Here the task is to find the biaxial strain in the (001) plane that brings the volume per atom of Mg2ZnCdO4 (Pm) to 13.404 Å³, with a tolerance of 0.020 Å³. The runs are done with MACE-MPA-0 in MACE 0.3.16. Keep in mind that the only settings I am able to compute are -0.8, 0, +0.8 and +1.6 %.

The first run, at 0 %, gives 13.308 Å³. The value so far is too low. Since stretching a crystal usually gives it more volume, I move to +1.6 %, which gives 13.518 Å³. A linear estimate based on the last two runs points to about +0.73 %. At +0.8 %, the nearest available setting, the result is 13.412 Å³. So the target is met at +0.8 %, with 13.412 Å³, after three runs.